Target: a net spin moment per atom of 0.33 μB ± 0.07 μB, among 10 crystals of space group Cmmm. Each net spin moment per atom is calculated individually with revPBE in GPAW. Before these calculations, all structures had been relaxed with PBEsol. The table lists the density of states near the Fermi level of each candidate, taken from earlier calculations.

| candidate | DOS within 0.2 eV of the Fermi level (states/eV per atom) |
|---|---|
| NbRuO4 | 0.66 |
| NbFeSe2O2 | 0.64 |
| AgRu | 1.20 |
| IrRu | 1.48 |
| Fe3Co2Ni | 0.88 |
| MnCrO4 | 0.31 |
| TiTaO4 | 0.50 |
| Co3Cu2Pt | 1.24 |
| Fe2Co3Pt | 0.81 |
| NbVO4 | 0.54 |

In earlier results for crystals of space group Cmmm, the net spin moment per atom is mostly larger where the density of states near the Fermi level is higher. The search relies on this within these crystals.

1. Starting with Fe2Co3Pt, we obtain a net spin moment per atom of 1.83 μB.
2. The result is above the target. We move to a lower density of states near the Fermi level and try TiTaO4 (0.50 states/eV per atom), which gives 0.11 μB.
3. Joining the last two results by a straight line gives a density of states near the Fermi level of about 0.54 states/eV per atom. NbVO4, with 0.54 states/eV per atom, is nearest among those left and yields 0.31 μB.

This crystal meets the target of 0.33 μB within tolerance, so the search stops.